The exercise asked which of 8 crystals that contain aluminium had a band gap of 1.64 eV, within 0.09 eV. The band gap was calculated with HSEsol in VASP 6.6.1, one candidate at a time. The calculations started from structures that had been relaxed with PBEsol. Before any runs were made, the mean atomic mass of every candidate was available, and the table listed it.

```
candidate,structure,mean atomic mass (u)
Al3Ga2As5,Imm2,59.5
AlInO3,P6_3/mmc,38.0
ScAlGaN3,I4mm,30.6
ZrAl2PbO6,P4/mmm,44.8
AlSb,zinc blende,74.4
AlGa2SbAs2,P3m1,73.0
AlGa2As3,Imm2,65.2
AlN,wurtzite,20.5
```

Earlier data on crystals that contain aluminium showed a higher mean atomic mass mostly paired with a smaller band gap. The next candidate was chosen with this in mind.

For the first candidate, AlN, the calculation gave 5.44 eV. The last value exceeded the target, so AlGa2SbAs2, with its higher mean atomic mass of 73.0 u, was calculated next, giving 0.41 eV. A straight line through the last two results put the target at a mean atomic mass of about 60.2 u. Of the remaining candidates, Al3Ga2As5 came nearest, at 59.5 u, and gave 2.01 eV. Treating the last two results as lying on a straight line suggested a mean atomic mass of about 62.6 u, so AlGa2As3, with 65.2 u, was calculated next, yielding 1.67 eV. For AlGa2As3, the calculation gave 1.67 eV, which met the target of 1.64 eV.